To find a crystal with an ionisation energy of 5.38 eV, within 0.20 eV, among 17 films that contain potassium, the candidates are calculated successively with HSE06 in VASP 6.6.1. Prior to these calculations, all structures were relaxed with PBE. The band gap of each candidate is known from earlier calculations and is listed below.

| candidate | crystal structure | film | band gap (eV) |
|---|---|---|---|
| K4BeAsP(11-20) | R3m | 11.3 Å | 1.070 |
| KCdCl3(010) | Pnma | 8.1 Å | 5.070 |
| K2PdAs2(100) | Cmcm | 13.2 Å | 1.062 |
| KNa2F3(001) | – | 8 Å, Na at the surface | 6.614 |
| RbKAu2(110) | Heusler | 14.5 Å | 0.657 |
| KScBr4(010) | Cmmm | 5.3 Å | 4.053 |
| KCl(110) | rock salt | 15.8 Å | 5.548 |
| KYS2(11-20) | R-3m | 8.1 Å | 3.537 |
| K2IBr(110) | P4/mmm | 14.8 Å | 4.300 |
| Rb2KF3(001) | – | 8 Å, Rb at the surface | 6.073 |
| K2SiF6(110) | – | 12 Å, F at the surface | 8.733 |
| K3P(0001) | P6_3/mmc | 10.1 Å | 0.720 |
| K6BrCl5(110) | P2/m | 11.8 Å | 4.498 |
| K2BrCl(11-20) | R-3m | 9.2 Å | 5.109 |
| K2HCl(11-20) | R-3m | 8.6 Å | 3.767 |
| K4ZnP2(11-20) | R-3m | 11.3 Å | 1.101 |
| K4NaCl5(100) | C2/m | 12.8 Å | 4.720 |

For films that contain potassium, earlier results suggest that a larger band gap usually accompanies a higher ionisation energy, and the candidates are chosen with this in mind.

K6BrCl5(110) is calculated first and gives 6.25 eV.

The result lies above the target. A candidate with a smaller band gap is therefore selected, namely KYS2(11-20), at 3.537 eV, and its calculation yields 5.34 eV.

This identifies the crystal sought, and the search concludes after two runs.